The question here is at which biaxial strain in the (0001) plane the density of Si7PbC8 (R3m) reaches 4.650 g/cm³, within 0.008 g/cm³. I answered it with PBEsol calculations in Quantum ESPRESSO. I should say that runs are possible at -1, -0.5, 0, +0.5 and +1 % and at nothing in between.

The first setting tried was -1 %, and it gave 4.726 g/cm³. Up to now the value is too high. It is known that stretching a crystal usually lowers its density. Following that, the search moves on to -0.5 %, where the result is 4.685 g/cm³. Drawing a straight line through the last two results puts the target at roughly -0.07 %. The closest setting I could use was 0 %, and it gave 4.645 g/cm³. That meets the target within the tolerance, so there was no need to go further. In all, the search used three runs.

The runs described so far are listed below in the order they were made.

```
strain (%),density (g/cm³)
-1,4.726
-0.5,4.685
0,4.645
```